This search covers 10 crystals that contain zinc. The aim is an effective electron mass of 0.48 mₑ, within 0.02 mₑ, calculated with PBE in the unnamed code, one crystal after another.

Below, the table gives each candidate with its band gap from earlier calculations.

```
candidate          band gap (eV)
ZnHg2S3 (C2)                1.61
Mg4ZnHgSe2S4 (Cm)           1.49
MgZnSe2 (R3m)               1.55
ZnHg2Te3 (C2)               0.64
ZnCd4Te5 (Imm2)             0.63
ZnGaTlO4 (R3m)              0.35
ZnPbSeS (R3m)               1.15
Mg2ZnCdTe4 (P1)             1.34
ZnHg2Se3 (C2)               1.04
ZnCdTe2 (P-4m2)             0.72
```

Within crystals that contain zinc, earlier results show that a larger band gap mostly means a larger effective electron mass. The search relies on this rule for these crystals only.

1. Starting candidate ZnPbSeS. Result: 0.29 mₑ.
2. Too low. We pick ZnHg2S3 with a larger band gap of 1.61 eV and obtain 0.47 mₑ.

This crystal is the one the search looks for, so it stops here.